Goal for ZnN2O6 (Pa-3): find the biaxial strain in the (110) plane at which its minimum direct gap reaches 3.243 eV, within 0.010 eV. We calculate this with PBEsol in VASP. The available settings are limited to -4.5, -3, -1.5 and 0 %, and the answer must be sought among these.

First run at 0 %: 3.418 eV. Since the first run already used an extreme setting and its value was too high, the search can only move one way. −1.5 % is next and gives 3.324 eV.

A straight line through the last two runs hits the target at about −2.8 %. The nearest available setting is −3 %, which gives 3.238 eV. That is within the tolerance, so the search stops here after three runs.